Search for a band gap target among crystals that contain zinc

Among 9 crystals that contain zinc, a crystal is sought whose band gap is 1.691 eV ± 0.090 eV. Candidates are calculated one by one with PBEsol in VASP. The mean atomic mass of each candidate, known beforehand, is given in the table.

| candidate | structure | mean atomic mass (u) |
|---|---|---|
| Zn4SiGe2SnN8 | P1 | 41.6 |
| ZnNi | R-3m | 62.0 |
| Mg4Zn3CdTe8 | R3m | 89.2 |
| ZnBeO2 | C2/m | 26.6 |
| PrLuZnAg | P4mm | 122.3 |
| ZnI2O6 | P2_1 | 46.1 |
| Zn3Cd | Imm2 | 77.1 |
| Zn3In2Pt3 | Pmm2 | 126.4 |
| CaZnO2 | Cmmm | 34.4 |

For crystals that contain zinc, earlier results indicate that the band gap is mostly smaller where the mean atomic mass is higher. The search uses this as a guide. Starting with Zn3Cd, the calculated band gap is 0.000 eV. The value is below the target, which calls for a lower mean atomic mass. CaZnO2, at 34.4 u, gives 1.696 eV. With this result the crystal matches the target of 1.691 eV within the tolerance, and the search stops.